For MgB2 (P6/mmm), the biaxial strain in the (11-20) plane was sought at which the density equalled 2.69 g/cm³ to within 0.01 g/cm³. The runs used PBE in VASP. Only the settings -2.4, -1.6, -0.8 and 0 % were available for the runs.

The search began at 0 %, which gave 2.65 g/cm³. The run left the value too low. As stretching a crystal usually lowers its density, the setting was moved to -1.6 %, and the result was 2.73 g/cm³. A linear estimate from the last two runs put the target at about -0.80 %, so the next run was made at the nearest available setting, -0.8 %. It gave 2.69 g/cm³. This met the tolerance, and no further runs were needed. In total, three runs were made.